I look for an effective electron mass of 1.010 mₑ, within 0.010 mₑ, among 11 crystals that contain indium. Each candidate is calculated separately with TASK in GPAW. All structures had been relaxed with r2SCAN first. Known band gaps of the candidates, from earlier calculations:

| candidate | structure | band gap (eV) |
|---|---|---|
| In2CdSnAs2P2 | Fmm2 | 1.0 |
| YSc2InN4 | P4mm | 1.3 |
| InAsS4 | I-4 | 2.7 |
| In2CdSnAs4 | I-42m | 0.5 |
| InN | wurtzite | 0.5 |
| ScInN2 | P-4m2 | 2.2 |
| In2BN3 | P6_3mc | 1.1 |
| Al2GaInSb4 | P-4m2 | 1.2 |
| In2CdSnP4 | I-42m | 1.5 |
| In4Cu2AsPSe4 | C222 | 0.4 |
| Sc2AlInN4 | P4mm | 0.9 |

My choice follows earlier results for crystals that contain indium, in which the effective electron mass is mostly larger where the band gap is larger. Starting with In2CdSnP4: 0.112 mₑ. That is below the target. Next is InAsS4, with a larger band gap of 2.7 eV. Result: 1.011 mₑ. This crystal meets the target. Done after two runs.